Searching crystals that contain tungsten for a target formation energy

Target: a formation energy of -0.27 eV/atom ± 0.01 eV/atom, sought among 11 crystals that contain tungsten. Each candidate is a separate SevenNet-0 calculation in SevenNet 0.13.0.

The candidates and their mean nearest-neighbour distances, as obtained in earlier calculations, are as follows:

| candidate | structure | mean nearest-neighbour distance (Å) |
|---|---|---|
| NbW2CN2 | Cm | 2.18 |
| TaNbW2 | Pmmm | 2.81 |
| TaW2MoC4 | Pmm2 | 2.21 |
| TaW7 | C2/m | 2.74 |
| TaWSi4 | Pmma | 2.60 |
| WMo7N8 | Cm | 2.14 |
| CrPt2W5 | P-4m2 | 2.56 |
| Ta2Ru9W | P4/mmm | 2.71 |
| HfWN2 | P-3m1 | 2.21 |
| Ti2TaCo8W | R3m | 2.47 |
| WB3 | R-3m | 1.88 |

Earlier results for crystals that contain tungsten show that those with a larger mean nearest-neighbour distance mostly have a higher formation energy, and this guided the choice of candidates. CrPt2W5 is calculated first and gives -0.13 eV/atom. To bring the value down, a candidate with a smaller mean nearest-neighbour distance is needed. Ti2TaCo8W, whose mean nearest-neighbour distance is 2.47 Å, gives -0.26 eV/atom. The search ends with this crystal, whose result is within the tolerance.